Here we're looking for the share of Ni replaced by Pt that gives Ni8Si3Ge (Pm) a density of 13.463 g/cm³, within 0.400 g/cm³. The calculations are done with PET-OMat-S in UPET. We can only run it at 0, 12.5, 62.5, 75 and 100 %, so those are the settings to pick from.

At 62.5 %, the result is 12.715 g/cm³. The value is below the target, but one run doesn't tell us which way to move. At 100 % we get 15.557 g/cm³. The linear estimate from the last two runs puts the target at about 72 %. At 75 %, the nearest option, we get 13.686 g/cm³. This is close enough to 13.463 g/cm³, within the tolerance, so the search is done after three runs.